**Setting the lattice parameter c of B2PN (P3m1) by means of share of P replaced by As**

The target is a lattice parameter c of 4.91 Å for B2PN (P3m1), with a tolerance of 0.01 Å. The setting varied is the share of P replaced by As. Each run uses GFN1-xTB in tblite. Calculations are available only at 0, 33.3, 66.7 and 100 %.

Run 1 is at 33.3 % and gives 4.89 Å.

This is below the target. A second point is needed to see the trend. At 0 % the value is 4.85 Å.

This step went in the wrong direction. A run on the other side, at 66.7 %, gives 4.92 Å.

The target of 4.91 Å is reached within the tolerance. The search ends after three runs.

Interpolation between the runs puts exactly 4.91 Å at about 55.6 %.